I am looking for a crystal among 13 crystals of space group Cm that contain nitrogen whose shear modulus is 88.64 GPa, give or take 4.00 GPa. Each candidate is calculated separately with PET-MAD-S 1.6 in UPET 0.3.1.

The candidates and their formation energies, taken from earlier calculations, are listed below.

```json
[
  {"candidate": "ZrHf5CN5", "formation energy (eV/atom)": -1.83},
  {"candidate": "Al3Ga2InN6", "formation energy (eV/atom)": -1.02},
  {"candidate": "Ga6PN5", "formation energy (eV/atom)": -0.50},
  {"candidate": "Ba2Ti2N3F3", "formation energy (eV/atom)": -2.44},
  {"candidate": "Al3Ga3P2N4", "formation energy (eV/atom)": -0.79},
  {"candidate": "Ag3TeC3S2N3", "formation energy (eV/atom)": 0.24},
  {"candidate": "Nb2V2CN3", "formation energy (eV/atom)": -1.05},
  {"candidate": "Ga3In3B2N8", "formation energy (eV/atom)": -0.28},
  {"candidate": "YSc2AlGaN5", "formation energy (eV/atom)": -1.51},
  {"candidate": "TaNbAsN", "formation energy (eV/atom)": -0.81},
  {"candidate": "GaInAsN", "formation energy (eV/atom)": -0.13},
  {"candidate": "YAl4GaN6", "formation energy (eV/atom)": -1.40},
  {"candidate": "AlGa2In3N6", "formation energy (eV/atom)": -0.50}
]
```

Earlier results for crystals of space group Cm that contain nitrogen show that those with a higher formation energy mostly have a lower shear modulus. This relation guides the choice among the candidates.

I began with Ga3In3B2N8. Its shear modulus comes out as 69.42 GPa. Below the target, so next comes Ga6PN5, whose formation energy is lower at −0.50 eV/atom. It gives 89.15 GPa. The result meets the target value 88.64 GPa, so this is the crystal I was looking for.